Aim: the pressure that brings the lattice parameter c of GaB3PN3 (Pmm2) to 5.0651 Å, within 0.0009 Å. Method: rev-vdW-DF2 in VASP. The protocol allows runs at 0, 2, 4 and 8 GPa and at no other settings.

I begin with a run at 8 GPa and obtain 5.0464 Å.

The last run left the value too low. Given that pressure usually shortens the lattice parameters, the next setting should be 4 GPa. With it I get 5.0557 Å.

A straight line through the last two runs reaches the target at about 0.0 GPa. The nearest available setting is 0 GPa, which gives 5.0653 Å.

This is within the tolerance, so I stop here.